## Screening crystals that contain titanium by transverse speed of sound

Which of 9 crystals that contain titanium has a transverse speed of sound of 3.47 km/s, within 0.05 km/s? To find out, I calculated the transverse speed of sound with PET-OMat-S in UPET 0.3.1 for one candidate after another.

The mean atomic mass of each candidate was already known. I list it below.

```
candidate     structure  mean atomic mass (u)
HfTiCuSb3          Pmm2                109.20
TiWO4              Imm2                 49.28
TiAl3Cu            P3m1                 38.47
Y2TiMnO6         P2_1/m                 37.66
TiNbAl3PtRu4       Amm2                 82.11
TiNi          CsCl type                 53.28
SrTiMnSe4          Imma                 72.33
Ti3TaSi4           Pmm2                 54.61
Ti3MoGe2          P-3m1                 64.14
```

Earlier results show that, among crystals that contain titanium, a higher mean atomic mass mostly goes with a lower transverse speed of sound. This guided which candidate I tried next. For the first candidate, TiNbAl3PtRu4, I obtained 3.20 km/s. That is too low, so I moved to a crystal with a lower mean atomic mass: Ti3MoGe2, at 64.14 u. It gave 2.79 km/s. The result for Ti3MoGe2 moved away from the target, against the rule of thumb, so the mean atomic mass is not all that counts here. I carried on with the search regardless. To bring the value up, I turned to a crystal with a lower mean atomic mass. That was TiAl3Cu, at 38.47 u, which gave 3.47 km/s. With this result within the tolerance, the search is over after three runs, and this is the crystal I was after.